I tried to identify which of 15 crystals that contain germanium has a maximum zone-centre phonon frequency without LO shift matching 233 cm⁻¹ within 20 cm⁻¹. For this I ran PBE+D3(BJ) calculations in the unnamed code, one candidate at a time.

I started from the known mean atomic mass of the candidates, listed below.

| candidate | structure | mean atomic mass (u) |
|---|---|---|
| Ge3Se2S4 | P-3m1 | 56.0 |
| ZrGeTe | P4/nmm | 97.2 |
| GeF4 | I4/mmm | 29.7 |
| GeSnSe2S2 | Pm | 68.9 |
| ZnGeN2 | P-6m2 | 41.5 |
| Ge2SeS3 | P3m1 | 53.4 |
| GeSeS | P2/m | 61.2 |
| Ge2Se3S | P3m1 | 69.0 |
| MgGeO3 | P4mm | 29.0 |
| SiGe5AsP5 | Cm | 51.8 |
| SiGeP2 | Cm | 40.7 |
| SiGeS4 | P-4m2 | 38.2 |
| GePbF8 | C2/m | 43.2 |
| GeSiC2 | P-6m2 | 31.2 |
| GeSnF8 | C2/m | 34.3 |

For crystals that contain germanium, earlier results suggest that the maximum zone-centre phonon frequency without LO shift is mostly lower when the mean atomic mass is higher. I used this rule to pick candidates.

For GeF4, the first candidate, I got a maximum zone-centre phonon frequency without LO shift of 761 cm⁻¹. Since the result was above the target, I moved to a higher mean atomic mass and tried Ge2Se3S (69.0 u), which gave 347 cm⁻¹. The value was too high. I therefore picked ZrGeTe, with a higher mean atomic mass of 97.2 u, and got 244 cm⁻¹. This crystal is the one I was looking for, so the search ended there.